## Matching a set minimum direct gap within crystals of space group R32

The task is to find, among 10 crystals of space group R32, the one with a minimum direct gap of 2.17 eV within 0.10 eV. Calculations with PBEsol in GPAW 26.7.0 treat the candidates one by one. The geometries rest on a prior relaxation with PBE, a different method from the one used for the values.

For every candidate, the mean atomic mass is already known and appears in the table.

```
candidate   mean atomic mass (u)
RbBe2BO3F2                  22.3
Be2TlBO3F2                  35.5
ScInO3                      41.6
Ca2SiCO6                    21.6
LuInO3                      67.6
LaLu2YO6                    67.4
YAl2BiO6                    44.8
LaIn2BO6                    47.5
KBe2BO3F2                   17.1
CsBe2BO3F2                  27.5
```

The search relies on a trend from earlier results for crystals of space group R32: where the mean atomic mass is higher, the minimum direct gap is mostly smaller.

Starting with RbBe2BO3F2, the search obtains 5.86 eV. The result exceeds the target. The search moves to a higher mean atomic mass and takes LaLu2YO6 (67.4 u), which gives 3.33 eV. That is too high, so the next candidate has a higher mean atomic mass: LuInO3, with a mean atomic mass of 67.6 u. It gives 2.21 eV. This matches the target of 2.17 eV, and the search ends after three runs.